This search covers 13 crystals that contain germanium. The target is a volume per atom of 16.27 Å³, within 0.80 Å³, calculated with optB88-vdW in CP2K for one candidate at a time.

For all candidates the mean atomic mass is known in advance, as listed here.

| candidate | mean atomic mass (u) |
|---|---|
| Si3Ge (P2/m) | 39.22 |
| PdGeS3 (C2/m) | 55.05 |
| Ge5Te2SeS2 (I4mm) | 76.14 |
| Ge7Pb3 (Cm) | 113.00 |
| Ge2BiAsTe5 (P3m1) | 118.57 |
| Zr3NbSi2Ge2 (Pm) | 71.00 |
| Ge2Bi2Te5 (Cm) | 133.47 |
| SiGeSn2 (Pmm2) | 84.53 |
| GeS (Pnma) | 52.34 |
| GeSn5N8 (Pm) | 55.59 |
| Si3GeO8 (C2/m) | 23.74 |
| TiTaSi2Ge2 (F222) | 71.71 |
| Ge3SnO8 (P2) | 38.72 |

The choice is guided by earlier results for crystals that contain germanium: in these, a higher mean atomic mass mostly accompanies a larger volume per atom.

1. The calculation for Ge2Bi2Te5, the first candidate, gives a volume per atom of 34.75 Å³.
2. Since the result is too high, GeSn5N8 is chosen next for its lower mean atomic mass of 55.59 u. The result is 16.42 Å³.

This matches the target of 16.27 Å³ within the tolerance, so the search is complete.